For Si (diamond), the density is to be brought to 2.335 g/cm³, within 0.009 g/cm³, by choosing the biaxial strain in the (111) plane. Calculations with LDA in ABINIT at different settings settle the question. Calculations are available only at -2.4, -1.2, 0, +1.2 and +2.4 %, so the answer has to be chosen from among these settings.

A first calculation at 0 % yields 2.377 g/cm³. We know that stretching a crystal usually lowers its density. With the value so far too high, this tells us to continue with +1.2 %, and that run yields 2.333 g/cm³. This is within the tolerance, so the search ends here after two runs. Interpolating between the runs, we estimate that a value of exactly 2.335 g/cm³ would lie at about +1.15 %.